Finding the share of Ga replaced by In that gives GaAs (zinc blende) a chosen mean nearest-neighbour distance

What share of Ga replaced by In gives GaAs (zinc blende) a mean nearest-neighbour distance of 2.520 Å, within 0.009 Å? PET-OMAD-S calculations in UPET provide the answer. Calculations are available only at 0, 25, 50, 75 and 100 %.

A first run at 25 % yields 2.486 Å.

The value is too low. With one run the direction is unknown, so a second is made at 75 %, giving 2.540 Å.

The last two runs, joined by a straight line, point to about 56 %. At 50 %, the nearest available setting, the value is 2.514 Å.

The search therefore ends, since the result is within the tolerance.

The table below lists all runs in the order in which they were made.

```
share replaced (%),mean nearest-neighbour distance (Å)
25,2.486
75,2.540
50,2.514
```